At which share of O replaced by P does the lattice parameter a of ZrHfTi2O8 (Cmm2) reach 6.5340 Å, within 0.0070 Å? Calculations with PBEsol in Quantum ESPRESSO 7.5 answer this. The data set covers 0, 3.12, 6.25 and 12.5 % and no other settings.

First run: at 6.25 %, 6.5781 Å. Too high. A single run gives no direction, so we try 0 %. The result is 6.6636 Å.

By a straight line through the last two points, the target lies at about 9.5 %. Nearest setting: 12.5 %. Result: 6.5292 Å. The run at 12.5 % gives 6.5292 Å and meets the target of 6.5340 Å. It took three runs in all.